The task is to find, among 9 crystals that contain silicon, one with an effective hole mass of 0.621 mₑ, within 0.090 mₑ. Candidates are calculated one by one with mBJ in VASP. Before these calculations, the structures had been relaxed with r2SCAN. For each candidate, the band gap is known from earlier calculations. The table shows these values.

| candidate | band gap (eV) |
|---|---|
| Si5Sn (P2_1/m) | 0.78 |
| Ca6Si2SO (C2/m) | 1.03 |
| SiPb2O4 (I4/mmm) | 2.43 |
| HfSi5N8 (R-3m) | 3.15 |
| ZrHf2SiO8 (Cmm2) | 4.15 |
| Si5Ge2SnC4 (R3) | 1.14 |
| CdSiAs2 (I-42d) | 1.46 |
| Si4SnC5 (R3m) | 1.56 |
| LuYSi2O7 (C2/m) | 6.88 |

Among crystals that contain silicon, those with a larger band gap mostly have a larger effective hole mass. We use this trend to choose the next candidate.

We start with HfSi5N8, which gives 0.726 mₑ. The result is above the target, so we pick a crystal with a smaller band gap. This is SiPb2O4, with 2.43 eV. It yields 0.862 mₑ. The result for SiPb2O4 moved away from the target, against the rule of thumb. So the band gap is not all that counts. The search continues. Since the result is too high, the next choice is CdSiAs2, with a smaller band gap of 1.46 eV. The calculation gives 0.226 mₑ. A linear estimate from the last two results points to a band gap of about 2.06 eV. The closest candidate left is Si4SnC5, with 1.56 eV. Its result is 0.617 mₑ. This crystal is the one we were looking for. The search ends after four runs.